### Search for a chosen substitution energy among bismuth-doped crystals

The search looks among 11 bismuth-doped crystals for one with a substitution energy of 2.68 eV, within 0.20 eV. Each candidate is calculated in turn with MACE-MPA-0 in MACE 0.3.16.

The following table shows the distance to the site's neighbours for each candidate, taken from earlier calculations.

| candidate | crystal structure | defect | mean distance to neighbours (Å) |
|---|---|---|---|
| SiGe | Cm | Bi-doped, cell of 36 atoms | 2.697 |
| Si3SnC4 | P-43m | Bi-doped, cell of 64 atoms | 2.199 |
| GeSnO4 | P-42_1m | Bi-doped, cell of 24 atoms | 2.181 |
| Si3SnO8 | Immm | Bi-doped, cell of 48 atoms | 2.093 |
| HfTe2 | – | Bi-doped, sheet, cell of 36 atoms | 3.049 |
| Ge7Sn | Pmm2 | Bi-doped, cell of 32 atoms | 2.709 |
| Si3GeSn2N8 | Pm | Bi-doped, cell of 28 atoms | 2.139 |
| Mn2As | P4/nmm | Bi-doped, cell of 24 atoms | 2.764 |
| MgCu2Sn | P6_3/mmc | Bi-doped, cell of 24 atoms | 3.068 |
| CoCl2 | I-42d | Bi-doped, cell of 30 atoms | 2.642 |
| ZrHfSi2O8 | I-4m2 | Bi-doped, cell of 36 atoms | 2.086 |

For bismuth-doped crystals, earlier results link a larger distance to the site's neighbours with a lower substitution energy in most cases. The choice of the next candidate followed this rule. The search starts with Bi-doped Si3GeSn2N8. The result is 5.30 eV. This lies above the target. A larger distance to the site's neighbours is needed. Bi-doped CoCl2 has 2.642 Å and gives -0.42 eV. This lies below the target. A smaller distance to the site's neighbours is needed. Bi-doped GeSnO4 has 2.181 Å and gives 2.64 eV. This is the crystal that was looked for. No further crystals were checked.